## Search over pressure for a set mean nearest-neighbour distance of ZrTiGe2 (Pmmn)

Goal for ZrTiGe2 (Pmmn): find the pressure that gives a mean nearest-neighbour distance of 2.6147 Å, to within 0.0020 Å. Runs are done in Quantum ESPRESSO 7.5 at the PBEsol level. Runs can be done only at 0, 3, 6 and 9 GPa.

Beginning with 0 GPa, the value comes out at 2.6438 Å. Pressure usually brings the atoms closer together. With the value too high, that points to 3 GPa as the next setting. Result: 2.6292 Å.

A straight line through the last two runs reaches the target at about 6.0 GPa. The nearest available setting is 6 GPa, which gives 2.6158 Å. Target reached, and the search ends after three runs.